Suppose we need the volume per atom of TiC (rock salt) to be 9.30 Å³, to within 0.03 Å³. At which share of C replaced by N does that happen? Calculations with PBEsol in VASP 6.6.1 can tell us. For this question, the allowed settings are 0, 25, 50, 75 and 100 %. A run at any other setting is not possible.

To begin, a run at 50 % yields 9.58 Å³.

That is too high. With only one run, we do not yet know which way to go, so a second run is made at 25 %. It gives 9.74 Å³.

From the last two runs, a linear estimate puts the target at roughly 94 %. We take 100 %, the nearest available setting, and obtain 9.30 Å³.

Since this lies within the tolerance, no further runs are needed.

For reference, here are all the runs from this walkthrough, listed in the order they were carried out.

```
share replaced (%)  volume per atom (Å³)
50                                  9.58
25                                  9.74
100                                 9.30
```